ZrHfO4 (P-4m2): volume per atom controlled by strain along [001] under uniaxial stress

We sought the strain along [001] under uniaxial stress at which the volume per atom of ZrHfO4 (P-4m2) reaches 11.01 Å³ within 0.01 Å³, using PBEsol calculations in VASP. Calculations are available only at the following settings: 0, +0.8, +1.6 and +2.4 %.

At +2.4 %, the calculation gives 11.15 Å³. Because stretching a crystal usually gives it more volume, a value that is too high indicates on which side the target lies. The next run was therefore made at +0.8 % and yielded 11.01 Å³. The result is within the tolerance, so no further runs were required.